To find which of 12 crystals that contain magnesium reaches a minimum direct gap of 2.090 eV, to within 0.100 eV, the candidates go through PBEsol calculations in VASP 6.6.1 one at a time. The table shows the mean nearest-neighbour distance for every candidate, taken from earlier calculations.

```
candidate     structure  mean nearest-neighbour distance (Å)
Mg4SnN4           P-43m                               2.0852
Mg2Zn2SiGeO8         Cm                               1.7764
Mg7HgTe2S6         P3m1                               2.4915
Mg3Ti2O7         Cmc2_1                               1.9342
MgCdSe2            R-3m                               2.7593
MgZn3CdSe5         Imm2                               2.4809
Mg3ZnO4            R-3m                               2.1058
Y2MgS4           spinel                               2.5467
Mg3ZnO4           Pm-3m                               2.1140
MgGeN2           P2_1/c                               1.9067
Mg3Cd2Te2Se3        R3m                               2.6443
Mg2Cd3Te5         I-4m2                               2.7962
```

A pattern from earlier results for crystals that contain magnesium helps here: those whose mean nearest-neighbour distance is larger mostly have a minimum direct gap that is smaller.

The search starts with MgCdSe2, whose minimum direct gap turns out to be 0.761 eV. The result lies below the target. We move to a crystal with a smaller mean nearest-neighbour distance, MgZn3CdSe5 (2.4809 Å), and get 1.159 eV. If the last two results are joined by a straight line, the target falls at a mean nearest-neighbour distance of roughly 1.8297 Å. Of the remaining crystals, Mg2Zn2SiGeO8 (1.7764 Å) is nearest, and it yields 2.132 eV. This is the crystal the search was looking for, found after three runs.